Calculations with r2SCAN in the unnamed plane-wave code are used to find out which strain along [11-20] under uniaxial stress brings the uniaxial stress of Mg3ZnO4 (R-3m) to -1.310 GPa, to within 0.300 GPa. No settings other than -1, -0.5, +0.5 and +1 % can be used in the calculations.

The first run, at -1 %, gives -3.044 GPa. Because more stretching needs more tensile stress, and the value at this point is too low, it makes sense to move to +0.5 %. This run gave 1.458 GPa.

Following a straight line through the last two points, the target should be reached at about -0.42 %. At -0.5 %, the closest setting available, the result is -1.491 GPa. This is within the tolerance of the target, so the search ends here.

To make the steps easier to follow, every run described above is listed in the table below in the order it was made.

```
strain (%)  uniaxial stress (GPa)
-1                         -3.044
0.5                         1.458
-0.5                       -1.491
```